The pressure at which the volume per atom of GaInAsP (Pmm2) equals 23.303 Å³, to within 0.030 Å³, is found by calculations in Quantum ESPRESSO 7.5 with PBEsol. The calculations are restricted to the settings 0, 0.5, 1 and 2 GPa.

Starting at 0 GPa gives 23.964 Å³. The current result is too high. It is known that pressure lowers the volume per atom. The search therefore moves to 1 GPa, which yields 23.628 Å³.

The linear estimate from the last two runs is about 1.97 GPa. The next run is at the nearest setting, 2 GPa, and gives 23.314 Å³. The tolerance is met, so no further run is needed.